### Search for a target minimum direct gap among crystals of three elements

A crystal with a minimum direct gap of 2.45 eV within 0.10 eV is sought among 14 crystals of three elements. The calculations, performed one candidate at a time, employ r2SCAN in the unnamed code. The following table gives the formation energy of the candidates, taken from previous calculations.

```
candidate  structure  formation energy (eV/atom)
ZrHfO4          Cmmm                      −3.722
NaCuTe        P4/nmm                      −0.579
NbInO4          P2/c                      −2.511
AlInO3           R3c                      −2.520
Al3InSb4         R3m                      −0.249
Ga3SbAs2          Pm                      −0.353
BeSO4          F-43m                      −1.904
ScInO3           R32                      −2.813
Ti3SnO8         Immm                      −2.929
ZrSi4C5          R3m                      −0.203
BaHgO2          R-3m                      −1.778
ScVO4       I4_1/amd                      −3.145
BePbN2         I-42d                       0.031
RbYTe2      P6_3/mmc                      −1.674
```

Among crystals of three elements, previous calculations indicate that a higher formation energy generally accompanies a smaller minimum direct gap, and the selection is made accordingly.

For the first candidate, NbInO4, the calculation yields 3.88 eV. The result being too high, the search proceeds to RbYTe2, whose formation energy of −1.674 eV/atom is higher. It returns 2.51 eV. With this result, the desired crystal has been found after two runs in total.